The question is which of 10 films that contain tellurium has an ionisation energy of 5.28 eV, within 0.03 eV. The ionisation energy is calculated for one candidate at a time with PBEsol in GPAW.

For each candidate, the table below gives the mean nearest-neighbour distance obtained in previous calculations.

| candidate | crystal structure | film | mean nearest-neighbour distance (Å) |
|---|---|---|---|
| KNaTe(001) | Pnma | 4.6 Å | 3.0997 |
| Te2Se(100) | C2 | 10.8 Å | 2.6465 |
| CdTe(110) | zinc blende | 9.3 Å | 2.7581 |
| SrTe(110) | rock salt | 4.7 Å | 3.1442 |
| Zn5Te4Se(100) | Imm2 | 8.5 Å | 2.5134 |
| Ge2SnTe2Se(11-20) | P3m1 | 8.3 Å | 2.7077 |
| GaInTe5(100) | I-4 | 11.9 Å | 2.6926 |
| PdPtTe4(001) | P2_1/c | 6.6 Å | 2.6745 |
| LiGaTe2(11-20) | R3m | 4.3 Å | 2.5538 |
| Hg2TeS(11-20) | P3m1 | 8.8 Å | 2.5693 |

Among films that contain tellurium, a larger mean nearest-neighbour distance has mostly gone with a lower ionisation energy in earlier results, and the choice is made accordingly.

Starting with SrTe(110), one obtains 4.64 eV. The result falls short of the target. The next candidate is therefore KNaTe(001), whose mean nearest-neighbour distance is smaller at 3.0997 Å. Its result is 3.14 eV. Against the expected tendency, KNaTe(001) lies further from the target than the previous candidate. The mean nearest-neighbour distance is thus not the only factor, and the search goes on. Since the value is too low, the search moves to a smaller mean nearest-neighbour distance and takes Zn5Te4Se(100) (2.5134 Å), which yields 5.28 eV. The crystal thus meets the target of 5.28 eV, and no further candidate is examined.